Picking a crystal by its minimum direct gap from crystals of space group C2

We search 8 crystals of space group C2 for one with a minimum direct gap of 4.768 eV, allowing 0.100 eV either way. Each candidate is calculated on its own, with PBE0@PBE in GPAW. The crystal structures themselves come from an earlier relaxation with PBEsol, a separate method. We already have the mean atomic mass for all candidates, as listed here:

```
candidate   mean atomic mass (u)
MgZn4CdO6                     41
SnO2                          50
MgZn4CdTe6                    97
MgZn4CdSe6                    73
MgZn4CdS6                     49
SnC3O8                        24
LaYNb2O8                      45
SiCO4                         17
```

Earlier results for crystals of space group C2 show that those with a higher mean atomic mass mostly have a smaller minimum direct gap. We use this to guide our choice.

For LaYNb2O8, the first one we try, the minimum direct gap is 6.450 eV.

The value is above the target. We move to a higher mean atomic mass and pick MgZn4CdSe6, with 73 u, which gives 3.027 eV.

A straight line through the last two results puts the target at a mean atomic mass of about 59 u. Of the crystals left, SnO2 comes nearest, with 50 u, and it gives 4.780 eV.

That is the crystal we wanted. The search ends here.